### Search among crystals of three elements for a set volume per atom

Using the unnamed code with PBEsol, candidates among 15 crystals of three elements are calculated one by one until one has a volume per atom of 33.016 Å³, within 0.700 Å³.

For each candidate the table gives the mean atomic mass, which is known beforehand.

\begin{tabular}{lr}
\hline
candidate & mean atomic mass (u) \\
\hline
NbGe3O8 (Cmmm) & 37 \\
In2BiAs (P-4m2) & 128 \\
In3AsP2 (I-4m2) & 80 \\
CaTiO3 (I4/mcm) & 27 \\
La2CuO4 (I4/mmm) & 58 \\
GaIn5P6 (P3m1) & 69 \\
TiTaSi4 (F222) & 57 \\
Si4GeC5 (P3m1) & 25 \\
Ni3PdGe4 (Cc) & 72 \\
Cd5CuO6 (P31m) & 60 \\
Si2N2O (Cmc2\_1) & 20 \\
Zn2SeS (Cm) & 60 \\
Sc2TiN3 (P-3m1) & 30 \\
Hf3NbO8 (Cmmm) & 63 \\
Ti3CN2 (P-3m1) & 31 \\
\hline
\end{tabular}

Guide for the choice: in earlier results for crystals of three elements, mean atomic mass and volume per atom mostly rise together.

Run 1 is La2CuO4. Result: 14.010 Å³. To bring the value up, In2BiAs is chosen (mean atomic mass 128 u, higher). Result: 32.808 Å³. Match found. The search ends with this crystal.